## Searching films with (110) faces for a target ionisation energy

The task is to find, among 11 films with (110) faces, one with an ionisation energy of 3.893 eV, to within 0.100 eV. Each candidate is calculated separately with r2SCAN in the unnamed code.

Values of the band gap for all candidates, known from earlier calculations, are given here.

| candidate | crystal structure | film | band gap (eV) |
|---|---|---|---|
| Cs3AlF6(110) | Fm-3m | 6.5 Å | 5.7 |
| InAs(110) | zinc blende | 8.7 Å | 1.2 |
| ScInN2(110) | P4/mmm | 9.1 Å | 0.4 |
| InSb(110) | zinc blende | 11.6 Å | 0.8 |
| CdSiP2(110) | I-42d | 10.0 Å | 1.2 |
| AlN(110) | zinc blende | 15.6 Å | 3.3 |
| ScAlN2(110) | P4/mmm | 15.0 Å | 1.5 |
| LiH(110) | rock salt | 8.5 Å | 3.8 |
| ScTaO4(110) | P2/c | 3.7 Å | 4.2 |
| MgO(110) | rock salt | 22.3 Å | 2.8 |
| ZnBeTe2(110) | I-42d | 6.2 Å | 1.9 |

Within films with (110) faces, the ionisation energy has mostly been higher where the band gap is larger, according to earlier results. This rule, limited to films with (110) faces, steers the choice of candidates. The search starts with InAs(110), which gives 5.147 eV. Since the result lies above the target, we turn to a crystal with a smaller band gap. This is ScInN2(110), at 0.4 eV, and it gives 3.876 eV. This is close enough to 3.893 eV, so this crystal is the answer to the search.